### Finding the pressure that gives Si2GeN4 (R3m) the wanted minimum direct gap

The question is at which pressure the minimum direct gap of Si2GeN4 (R3m) reaches 4.152 eV, within 0.008 eV. I answered it with HSE06@PBE calculations in GPAW. Structural relaxation was done separately, with LDA, before any of these values were calculated. Keep in mind that runs are only possible at 0, 2.5, 5, 7.5 and 10 GPa, so the answer has to be one of those settings.

The first run, at 0 GPa, gives 4.039 eV. That first value was too low, and because it came from the setting at the edge of the range, there's just one direction left to try. 2.5 GPa came next and gave 4.087 eV.

A straight line through the last two runs hits the target at about 5.9 GPa. The nearest setting available is 5 GPa, which gives 4.132 eV. Still not there, though the change went the right way. The next run, at 7.5 GPa, gives 4.171 eV. That's where the search stops, with no setting inside the tolerance. The target, 4.152 eV, lies between what 5 GPa and 7.5 GPa give, and those two are neighbours. 7.5 GPa is the closer of the pair at 4.171 eV, and linear interpolation puts the crossing near 6.3 GPa.